## FeNiPdPt (Pmm2): finding the biaxial strain in the (001) plane that gives a chosen volume per atom

At what biaxial strain in the (001) plane does the volume per atom of FeNiPdPt (Pmm2) reach 13.90 Å³, within 0.02 Å³? Calculations with PBE in VASP 6.6.1 answer this question. The settings open to calculation are 0, +1.2, +2.4 and +3.6 %.

The search starts at 0 %, where the value is 13.64 Å³.

The value so far is too low. It is known that stretching a crystal usually gives it more volume. The next setting is therefore +2.4 %, on the side this points to. It gives 13.89 Å³. The tolerance is satisfied. The search therefore ends.